At which pressure does the minimum direct gap of CdTe (zinc blende) reach 0.998 eV, within 0.010 eV? We answer this with PBE+D3 calculations in ABINIT 10.8.3. Before these calculations, all structures were relaxed with PBEsol. Keep in mind that runs exist for 0, 1, 2 and 4 GPa only.

Our first run is at 0 GPa. The result is 0.749 eV. Our first run sat at the end of the range of settings, and its value came out too low. Only settings on one side remain, so we try 1 GPa next, which gives 0.818 eV. Drawing a straight line through the last two results, we expect the target at about 3.6 GPa. We run at the closest available setting, 4 GPa, and get 0.993 eV. That meets the target of 0.998 eV within the tolerance, and the search ends.